At which pressure does the mean nearest-neighbour distance of ZrHfO4 (P4/mmm) come to 2.1925 Å, within 0.0020 Å? This is determined here with MACE-MPA-0 calculations carried out in MACE. Runs can be carried out only at 0, 5, 10 and 15 GPa, so the answer has to be found among these settings.

Starting at 15 GPa, the calculation returns 2.1681 Å. So far the value is too low. Since pressure usually brings the atoms closer together, the next setting should lie on the side that corrects this, and 10 GPa was chosen. It gave 2.1803 Å. The last two runs define a straight line that crosses the target at about 5.0 GPa. Of the available settings, 5 GPa is closest, and it yields 2.1936 Å. This result lies close enough to the target, so no further runs are needed.